Which of 10 crystals that contain lanthanum has a band gap of 0.481 eV, within 0.100 eV? The band gap is calculated with LDA in CP2K 2026.2, one candidate at a time. Structures used here come from an earlier relaxation with PBE. The mean atomic mass is already known for each candidate:

| candidate | structure | mean atomic mass (u) |
|---|---|---|
| LaAlO3 | I4/mcm | 43 |
| LaTlCdMoO6 | F-43m | 65 |
| LaNiSnH2 | P6_3/mmc | 64 |
| LaP | rock salt | 85 |
| La4PN3 | Pm-3m | 79 |
| LaYGa2O6 | R32 | 46 |
| La4NiS6O | P6_3mc | 69 |
| LaAl2BiO6 | R32 | 50 |
| LaYZnO4 | I4mm | 51 |
| LaYO3 | P2_1/m | 55 |

Among crystals that contain lanthanum, a higher mean atomic mass has mostly gone with a smaller band gap in earlier results. The search uses this to pick the next candidate.

For LaP, the first candidate, the band gap comes out as 0.000 eV. With the value too low, the next candidate is La4PN3, with a lower mean atomic mass (79 u). It yields 0.000 eV. The target lies above this value, so La4NiS6O, at a lower mean atomic mass of 69 u, is calculated next: 0.527 eV. This crystal meets the target of 0.481 eV, so the search stops here.